Calculations with PBEsol in VASP determine the biaxial strain in the (001) plane at which the mean nearest-neighbour distance of HfTiGe2 (Pmma) comes to 2.7581 Å, within 0.0060 Å. The available settings are limited to 0, +1.2, +2.4 and +3.6 %.

A first calculation at +3.6 % yields 2.7707 Å. It is known that stretching a crystal usually moves its atoms apart. The value so far being too high, +2.4 % was chosen next and gave 2.7388 Å. Settings +2.4 % and +3.6 % are next to each other and their results enclose the target of 2.7581 Å. Neither is close enough. The closer of the two is +3.6 %, at 2.7707 Å. On a straight line between them, the target lies near +3.1 %.